Using PBE+D4 in VASP, we look for a crystal with a minimum direct gap of 6.085 eV, within 0.200 eV, among 14 crystals of three elements. The candidates are calculated one by one. The atomic positions and cell shapes were relaxed with PBE first.

Each candidate comes with a known mean atomic mass, shown in this table.

| candidate | mean atomic mass (u) |
|---|---|
| Na2LiF3 (P-3m1) | 18.3 |
| GaInO3 (Cm) | 46.5 |
| AsH4F (P6_3mc) | 16.3 |
| MgCdSe2 (P3m1) | 73.7 |
| AlSbO4 (P3_121) | 35.5 |
| SrClF (P4/nmm) | 47.4 |
| AlBAs2 (R3m) | 46.9 |
| CsClO4 (F-43m) | 38.7 |
| AlPO4 (P2_1) | 20.3 |
| K2BrCl (R-3m) | 48.4 |
| Zn3Se2S (P3m1) | 64.4 |
| CaMgH4 (P2_1/m) | 11.4 |
| Na3AsS4 (P-42_1c) | 34.0 |
| H4NF (P6_3mc) | 6.2 |

Earlier results for crystals of three elements show that those with a higher mean atomic mass mostly have a smaller minimum direct gap. We use this to guide the choice.

Starting with K2BrCl, we get a minimum direct gap of 4.493 eV. That is too low, so the next candidate should have a lower mean atomic mass: Na3AsS4, with 34.0 u. It gives 1.514 eV. The result for Na3AsS4 is further off, although the rule of thumb said otherwise. This shows that the mean atomic mass does not tell the whole story. We go on. Since we are below the target, we move to a lower mean atomic mass and try CaMgH4, with a mean atomic mass of 11.4 u. This gives 3.145 eV. The result is below the target. We therefore pick a crystal with a lower mean atomic mass, H4NF (6.2 u), and get 6.189 eV. This lies within the tolerance of the target, so we have found our crystal.